This section asks which share of Ag replaced by Cu gives Ag (hcp) a lattice parameter a of 2.66 Å, within 0.03 Å, and answers it with r2SCAN calculations in VASP 6.6.1. Calculations can be done at 0, 25, 50, 87.5 and 100 % and at no other setting.

A first calculation at 50 % yields 2.75 Å. This is too high, and one run does not show which way to go, so a second run is made at 25 %. It gives 2.83 Å. A linear estimate from the last two runs puts the target at about 78 %. The nearest available setting, 87.5 %, gives 2.60 Å. No available setting meets the target. The target of 2.66 Å falls between the results of the neighbours 50 % and 87.5 %, neither of which is close enough, and the nearer one is 87.5 % at 2.60 Å. Linear interpolation places the target at about 72 %.